The task is to find, among 12 cadmium-doped crystals, one with a maximum gap near the Fermi level of 1.31 eV, to within 0.20 eV. Each candidate is calculated separately with PBEsol in VASP.

For each candidate, the distance to the site's neighbours is already known from previous calculations:

```
candidate,crystal structure,defect,mean distance to neighbours (Å)
YAlO3,Imma,"Cd-doped, cell of 40 atoms",2.34
Al2AsP,Cm,"Cd-doped, −3.6% biaxial strain in the (11-20) plane, cell of 36 atoms",2.51
LuSc3N4,R-3m,"Cd-doped, cell of 32 atoms",2.37
MgTiBi2S6,R3,"Cd-doped, cell of 30 atoms",2.71
AlInP2,I-42d,"Cd-doped, cell of 32 atoms",2.54
GaAlN2,R3m,"Cd-doped, cell of 28 atoms",2.18
GaIn2P3,P3m1,"Cd-doped, cell of 36 atoms",2.56
Sc2Si2O7,Fd-3m,"Cd-doped, cell of 44 atoms",2.14
Al2SiO5,P-1,"Cd-doped, cell of 32 atoms",2.16
Bi2Sb2Te5Se,–,"Cd-doped, sheet, cell of 20 atoms",3.05
MgZn3Se2S2,P3m1,"Cd-doped, cell of 32 atoms",2.58
InPS4,I-4,"Cd-doped, cell of 30 atoms",2.53
```

Within cadmium-doped crystals, the maximum gap near the Fermi level has mostly been smaller where the distance to the site's neighbours is larger, according to earlier results. This rule, limited to cadmium-doped crystals, steers the choice of candidates.

For Cd-doped MgTiBi2S6, the first candidate, the calculated maximum gap near the Fermi level is 0.79 eV. Since the result lies below the target, we turn to a crystal with a smaller distance to the site's neighbours. This is Cd-doped MgZn3Se2S2, at 2.58 Å, and it gives 1.33 eV. This crystal is the one that was looked for, so the search ends here.